# Setting the minimum direct gap of Ga3In3Se4S2 (Cm) by adjusting the strain along [100] under uniaxial stress

The aim is to find the strain along [100] under uniaxial stress giving Ga3In3Se4S2 (Cm) a minimum direct gap of 1.380 eV, accurate to 0.010 eV. Each run is an HSE06@PBE calculation in GPAW 26.7.0. Before these calculations, all structures had been relaxed using r2SCAN+D3(BJ). Only the settings -3, -2, -1 and 0 % are available for runs.

The first run, at -2 %, gives 1.294 eV. Too low, then, and with one run there is no telling which direction helps. A run at 0 % follows and yields 1.450 eV. A linear estimate from the last two runs gives about -0.9 %. The nearest setting we can use is -1 %, and it yields 1.375 eV. The result lies within the tolerance, which ends the search after three runs.

For reference, all runs are set out here in chronological order.

```
strain (%)  minimum direct gap (eV)
-2                            1.294
0                             1.450
-1                            1.375
```